# Reaching a chosen density in CoSi (P2_13) by adjusting the biaxial strain in the (001) plane

We determine the biaxial strain in the (001) plane at which the density of CoSi (P2_13) reaches 6.966 g/cm³ within 0.010 g/cm³, using PET-MAD-S 1.6 calculations in UPET. We considered exclusively the values -3, -2, -1 and 0 %.

We start at 0 % and obtain 6.886 g/cm³. At this stage the result is too low. It is known that stretching a crystal usually lowers its density. The search therefore moves to -2 %, which yields 7.055 g/cm³. Next comes -1 %, the setting closest to the linear estimate of about -0.9 %. It gives 6.971 g/cm³. Since this matches the target of 6.966 g/cm³ within the tolerance, no further runs are needed.